### Pressure required for a target mean nearest-neighbour distance in Sn (diamond)

The task is to find the pressure at which the mean nearest-neighbour distance of Sn (diamond) reaches 2.786 Å, within 0.002 Å. This is determined by calculations with r2SCAN+D3(BJ) in GPAW 26.7.0. Permitted settings for the runs: 0, 0.5, 1 and 2 GPa.

At 0.5 GPa, the calculated value is 2.814 Å. Pressure usually brings the atoms closer together, and the value so far is too high. The next run accordingly uses 2 GPa and yields 2.787 Å. This meets the target of 2.786 Å within the tolerance, and the search stops here.